Among 8 crystals of space group Pc, the aim is to find one whose band gap equals 0.828 eV to within 0.030 eV. Candidates are calculated one after another with PBE in Quantum ESPRESSO. Before these calculations, all structures were relaxed with PBEsol. Each candidate's mean atomic mass is known in advance and appears in the following table.

| candidate | mean atomic mass (u) |
|---|---|
| CaZrCu2S4 | 48 |
| HfVO4 | 49 |
| Ga2Cu2SeS3 | 55 |
| ZnPdP4 | 49 |
| TaNbP2 | 84 |
| CdPdP4 | 57 |
| HgPdP4 | 72 |
| Li2GeSnN2O2 | 33 |

Among crystals of space group Pc, a higher mean atomic mass mostly goes with a smaller value of band gap, according to earlier results. The search makes use of this.

For Li2GeSnN2O2, the first candidate, the calculation gives 2.327 eV. Too high a value calls for a higher mean atomic mass, so CdPdP4 (57 u) follows. It gives 0.181 eV. The result lies below the target. The search therefore moves to CaZrCu2S4, whose mean atomic mass is lower at 48 u, and obtains 0.847 eV. The crystal therefore meets the requirement, and no further candidate is examined.